## Which of the crystals of space group C2 has the wanted band gap

The task is to find, among 11 crystals of space group C2, a crystal with a band gap of 3.371 eV, give or take 0.100 eV. We compute the candidates one by one with r2SCAN+rVV10 in VASP 6.6.1. The relaxed structures come from PBEsol.

The table lists the known mean atomic mass of every candidate.

| candidate | mean atomic mass (u) |
|---|---|
| Ge3SnO8 | 38.72 |
| AgAuSn3 | 132.19 |
| Si3GeO8 | 23.74 |
| Zr2HfSi2PbO12 | 45.35 |
| GaInAu4 | 162.07 |
| AuAsP2O7 | 40.53 |
| TaNb2P3 | 76.61 |
| NiAuSn6Bi2 | 138.59 |
| In2Ag2Te3Se | 113.39 |
| HfTiO4 | 48.39 |
| InAu4Sn | 170.23 |

Among crystals of space group C2, mean atomic mass and band gap mostly move in opposite directions: a higher mean atomic mass tends to mean a smaller band gap. This guides our choice.

The search begins with Zr2HfSi2PbO12. The result is 2.912 eV.

The value is below the target. We move to a lower mean atomic mass and try Ge3SnO8 (38.72 u), which gives 3.333 eV.

This crystal fits, and the search is done after two runs.